Among 15 point defects in crystals that contain nitrogen, we look for one with a defect formation energy of 1.607 eV, to within 0.200 eV. Candidates are calculated one after another with PET-OMat-S in UPET.

Earlier calculations give the outward shift of the neighbours of each candidate:

| candidate | crystal structure | defect | mean outward shift of neighbours (Å) |
|---|---|---|---|
| Al2GaB3N6 | P31m | B vacancy, cell of 35 atoms | -0.032 |
| GaN | zinc blende | Ga vacancy, cell of 31 atoms | 0.212 |
| YSc3In2N6 | Pmm2 | Sc vacancy (site 1 of 3), cell of 23 atoms | 0.205 |
| Al2GaInN4 | I-4 | In vacancy, cell of 31 atoms | 0.208 |
| TiMo3N4 | P6_3/mmc | Mo-on-Ti antisite, cell of 32 atoms | 0.020 |
| Zr6CN5 | Cmmm | C-on-N antisite (site 2 of 3), cell of 24 atoms | -0.017 |
| Ti3Al2MoN2 | P3m1 | Mo vacancy, cell of 31 atoms | -0.028 |
| CrW2MoN4 | P-3m1 | W vacancy, cell of 31 atoms | 0.025 |
| Al2Ga4InN7 | R3m | N vacancy (site 3 of 7), cell of 41 atoms | -0.050 |
| AlGaPN | R3m | Ga-on-P antisite, cell of 28 atoms | 0.096 |
| GaIn3AsN3 | P3m1 | N vacancy (next to 4 In), cell of 31 atoms | -0.202 |
| Zr4HfC2N3 | Cm | Zr vacancy (site 3 of 4), cell of 29 atoms | 0.103 |
| CrMoN2 | Pmm2 | Cr-on-Mo antisite, cell of 32 atoms | -0.038 |
| Zr3CN2 | P-3m1 | Zr vacancy (next to 6 N), cell of 23 atoms | 0.116 |
| ScTiN2 | Pmmn | Ti vacancy, cell of 31 atoms | 0.106 |

Among point defects in crystals that contain nitrogen, a larger outward shift of the neighbours mostly goes with a higher defect formation energy, as earlier results show. The search uses this to pick candidates.

We start with the Zr vacancy in Zr3CN2 and obtain 3.650 eV. Too high, so we move to a smaller outward shift of the neighbours. For the Mo-on-Ti antisite in TiMo3N4, with 0.020 Å, the result is 2.026 eV. A straight line through the last two results puts the target at an outward shift of the neighbours of about -0.005 Å. Of the remaining candidates, the C-on-N antisite in Zr6CN5 comes nearest, at -0.017 Å, and gives 1.555 eV. After three runs, the C-on-N antisite in Zr6CN5 gives 1.555 eV and meets the target.